Question: at which biaxial strain in the (001) plane does the phonon-limited electron mobility at 300 K normal to the strained plane of ZnTe (zinc blende) reach 1398.93 cm²/(V s), within 5.00 cm²/(V s)? Calculations with PBEsol in Quantum ESPRESSO answer it. The mobility also draws on other calculations: HSE06 bands from VASP, and GGA electron–phonon couplings from Quantum ESPRESSO. Runs are possible only at -1.5, 0, +1.5 and +3 %.

A run at 0 % opens the search with 1430.76 cm²/(V s). The value lies above the target, and a single point gives no direction. We therefore try +3 % and get 1371.14 cm²/(V s). By a straight line through the two latest runs, the target falls at about +1.6 %. The closest setting, +1.5 %, yields 1399.37 cm²/(V s). That is within the tolerance. The search ends after three runs.